Finding a wanted lattice parameter a among crystals with the rock-salt structure

I used WC in SIESTA to find which of 15 crystals with the rock-salt structure reaches a lattice parameter a of 5.9732 Å. The tolerance was 0.0800 Å, and each run covered one candidate. For all candidates, the mean atomic mass is known beforehand:

\begin{tabular}{lr}
\hline
candidate & mean atomic mass (u) \\
\hline
GaN & 41.87 \\
FeTe & 91.72 \\
HfN & 96.25 \\
InSe & 96.90 \\
GeTe & 100.11 \\
ZrN & 52.62 \\
SrS & 59.84 \\
ZnO & 40.69 \\
SrTe & 107.61 \\
InN & 64.41 \\
BN & 12.41 \\
ZrAs & 83.07 \\
MoP & 63.46 \\
ScP & 37.97 \\
AlN & 20.49 \\
\hline
\end{tabular}

For crystals with the rock-salt structure, earlier results link the two properties. Those with a higher mean atomic mass mostly have a larger lattice parameter a. I picked candidates on that basis. The first candidate is HfN. Its lattice parameter a comes out as 4.5049 Å. The result is below the target. I moved to a crystal with a higher mean atomic mass, SrTe with 107.61 u. It comes out at 6.6109 Å. A straight line through the last two results puts the target at a mean atomic mass of about 104.17 u. GeTe comes nearest among those left, at 100.11 u. It gives 5.9664 Å. That matches the target of 5.9732 Å. The search ends with this crystal, after three runs.